Our target is a mean nearest-neighbour distance of 2.124 Å for Y2Sc2AlN5 (Cm), within 0.002 Å. We vary the strain along [100] under uniaxial stress and calculate each setting with PBEsol in VASP 6.6.1. The answer has to come from a fixed set of settings, because runs are possible only at -3.6, -2.4, -1.2 and 0 %.

A first calculation at 0 % gives 2.149 Å.

The last value is too high, and stretching a crystal usually moves its atoms apart. So we step to −2.4 %, where the calculation returns 2.124 Å.

This is within the tolerance, so the search stops here.